The question here concerns Pd3Ir (P-6m2): for what pressure is its lattice parameter a equal to 2.6973 Å, within 0.0009 Å? I address it with LDA, as implemented in VASP. The available data are limited to the settings 0, 2, 4 and 6 GPa.

The run at 0 GPa, with which I began, gives 2.7089 Å. The value so far is too high. Since pressure usually shortens the lattice parameters, I move to 4 GPa, which gives 2.6967 Å. With this result inside the tolerance, no further runs are needed. The search took two runs.